### Picking out one of the crystals of space group I4/mcm by its volume per atom

This search asks which of 13 crystals of space group I4/mcm reaches a volume per atom of 23.17 Å³, within 0.80 Å³. We use WC in SIESTA and calculate one candidate at a time. The mean atomic mass is already known for every candidate and is listed in the table below.

| candidate | mean atomic mass (u) |
|---|---|
| LuScO3 | 54 |
| GaTlTe2 | 132 |
| CoGe2 | 68 |
| CsInS2 | 78 |
| Cd2Pd | 110 |
| ScAlO3 | 24 |
| PdPb2 | 174 |
| SrHfO3 | 63 |
| LuYO3 | 62 |
| SrTe2 | 114 |
| RbInS2 | 66 |
| CaTiO3 | 27 |
| SrS2 | 51 |

Among crystals of space group I4/mcm, earlier results show that the volume per atom is mostly larger when the mean atomic mass is higher. This guided which candidate we tried. First we calculate CsInS2, which gives 29.36 Å³. Since we are above the target, we look for a lower mean atomic mass. For SrS2 it is 51 u, and the result is 23.32 Å³. With this result the crystal meets the requirement, and the search stops.